### Screening crystals of four elements for a target elastic constant C33

Among 10 crystals of four elements, a crystal with an elastic constant C33 of 60.6 GPa, within 6.0 GPa, was sought. Candidates were calculated one after another with PET-OMat-S in UPET 0.3.1. Values of the mean nearest-neighbour distance for all candidates came from earlier calculations and are shown below.

```
candidate	mean nearest-neighbour distance (Å)
Sc2CrFeO6 (R3)	2.019
AlGa2SbAs2 (P3m1)	2.518
MgCd4Te4Se (R3m)	2.799
AlIn7Sb5As3 (P3m1)	2.738
CoNi2RuSi8 (P4/mmm)	2.344
ScFeBi2O6 (R3)	2.090
BaNbMnAs2 (I-4m2)	2.750
La2VMnO6 (R-3)	2.069
ZrCo6Ge5Sn (P-6m2)	2.475
Sr2AgAuAs2 (P-6m2)	2.877
```

Among crystals of four elements, earlier results had shown that a larger mean nearest-neighbour distance was mostly accompanied by a lower elastic constant C33. I used this to choose the next candidate.

The search began with AlGa2SbAs2, which gave 114.5 GPa. The result was too high. A candidate with a larger mean nearest-neighbour distance was therefore chosen, AlIn7Sb5As3 at 2.738 Å, and it gave 84.8 GPa. Since the result was too high, the next candidate was chosen with a larger mean nearest-neighbour distance. This was MgCd4Te4Se (2.799 Å), which gave 60.4 GPa. This crystal met the target within the tolerance, which concluded the search after three runs.